At which share of S replaced by Te does the lattice parameter a of Ta2PdSe3S3 (single layer) reach 3.3523 Å? A deviation of 0.0100 Å is allowed. The runs use PBE in Quantum ESPRESSO. The settings at which a calculation may be performed are restricted to 0, 33.3, 66.7 and 100 %.

A first calculation at 33.3 % gives 3.3829 Å. The value is above the target. The direction is not yet known. A second run at 66.7 % gives 3.4338 Å.

Draw a straight line through the last two results. It meets the target near 13 %. The closest setting is 0 %, which gives 3.3268 Å. Result: no setting fits. The neighbours 0 % and 33.3 % straddle the target of 3.3523 Å. Both miss it by more than the tolerance. The closer value is 3.3268 Å, for 0 %. A straight line between the two results reaches the target at about 15 %.